We look for the crystal among 11 crystals of space group Immm whose maximum zone-centre phonon frequency without LO shift is 351.60 cm⁻¹, within 30.00 cm⁻¹, and calculate the maximum zone-centre phonon frequency without LO shift of one candidate at a time with PBE in CP2K.

The following table reports the volume per atom of each candidate as known from earlier calculations.

```
candidate  volume per atom (Å³)
SnPb2S3                   26.55
CuPd3Sn2                  17.95
Zr2HfTiO8                 12.30
TiSi2SnO8                  9.83
Al6Co2Pt                  15.92
Si2SnCO8                   9.32
Lu2InN3                   13.50
CoRu2Si6                  14.15
TiNbSi2                   15.35
HfSi2                     16.09
Si2GeSnO8                  9.63
```

Among crystals of space group Immm, a larger volume per atom mostly goes with a lower maximum zone-centre phonon frequency without LO shift, as earlier results show. The search uses this to pick candidates.

1. For the first candidate, HfSi2, the calculation gives 274.83 cm⁻¹.
2. That is too low, so the next candidate has a smaller volume per atom: CoRu2Si6, at 14.15 Å³. It gives 430.29 cm⁻¹.
3. The linear estimate from the two latest results points to a volume per atom near 15.13 Å³. The closest remaining candidate is TiNbSi2, at 15.35 Å³, which yields 379.90 cm⁻¹.

This matches the target of 351.60 cm⁻¹, and the search stops after three runs.